A search of crystals that contain hafnium for a prescribed density

This section searches 14 crystals that contain hafnium for a density of 9.19 g/cm³ within 0.20 g/cm³, calculating one candidate at a time with LDA in SIESTA 5.4.2.

The table below gives the known mean atomic mass of every candidate.

| candidate | structure | mean atomic mass (u) |
|---|---|---|
| ZrHfO4 | Pban | 55.62 |
| Hf4CN3 | Cmmm | 96.00 |
| ZrHf3O8 | P-4m2 | 62.89 |
| HfO2 | P4_2/mnm | 70.16 |
| Hf2Mo3N5 | I4/mmm | 71.49 |
| HfTi2N3 | C2/c | 52.71 |
| HfSe | WC type | 128.73 |
| HfTiO4 | I-4m2 | 48.39 |
| Hf2TiWC4 | C2/m | 79.59 |
| Sr2HfTiO6 | I4/m | 49.76 |
| HfTiB2 | P2_1/m | 61.99 |
| HfSiGe2O8 | Cmm2 | 39.99 |
| HfSi2O6 | C222 | 36.74 |
| HfNb2CN2 | P3m1 | 67.39 |

The selection relies on a trend found earlier for crystals that contain hafnium: a higher mean atomic mass mostly accompanies a higher density.

The search begins with Hf2Mo3N5. Its density is 11.42 g/cm³. The value lies above the target. Choosing a lower mean atomic mass, the next candidate is Sr2HfTiO6 at 49.76 u, giving 6.72 g/cm³. A straight line through the last two results places the target at a mean atomic mass of about 61.18 u. Of the remaining candidates, HfTiB2 comes nearest (61.99 u), and it gives 9.08 g/cm³. The result for HfTiB2, 9.08 g/cm³, meets the target of 9.19 g/cm³. The search ends after three runs.